Question: which of the 9 crystals of space group I-42d has a formation energy of −0.2864 eV/atom, within 0.0600 eV/atom? The formation energy is calculated with SevenNet-0+D3(BJ) in SevenNet 0.13.0, one candidate at a time.

The mean nearest-neighbour distance of each candidate is known from earlier calculations:

| candidate | mean nearest-neighbour distance (Å) |
|---|---|
| Zn2SnO4 | 1.984 |
| GaCuSe2 | 2.404 |
| MgSiN2 | 1.837 |
| AuBS2 | 2.062 |
| Zn2GeO4 | 1.835 |
| Zn2SiO4 | 1.743 |
| CdGeAs2 | 2.503 |
| GaCuTe2 | 2.570 |
| MgGeAs2 | 2.483 |

The choice is guided by earlier results for crystals of space group I-42d, in which those with a larger mean nearest-neighbour distance mostly also have a higher formation energy. For Zn2SiO4, the first candidate, the formation energy is −2.0918 eV/atom. Too low. Next candidate, larger in mean nearest-neighbour distance: CdGeAs2 (2.503 Å), with −0.0489 eV/atom. The linear estimate for the mean nearest-neighbour distance is about 2.415 Å, and of the remaining candidates GaCuSe2 comes nearest, with 2.404 Å. It gives −0.4491 eV/atom. A straight line through the last two results puts the target at a mean nearest-neighbour distance of about 2.444 Å. Nearest among those left: MgGeAs2 (2.483 Å), which gives −0.2481 eV/atom. The target is −0.2864 eV/atom, and this crystal meets it. Total: four runs.